At which pressure does the band gap of Al3GaB2N6 (P3m1) reach 3.735 eV, within 0.003 eV? We answer this with calculations using PBE in CP2K. The structures used here come from an earlier relaxation with PBEsol. The calculations can be done only at 0, 4, 8 and 12 GPa.

We begin with 8 GPa. This gives 3.728 eV. The value falls short of the target. A second run is needed to see the trend. At 0 GPa we get 3.589 eV. The last step went the wrong way. So the next run is at 12 GPa, on the other side. It gives 3.736 eV. This value is close enough to the target. No further runs are needed.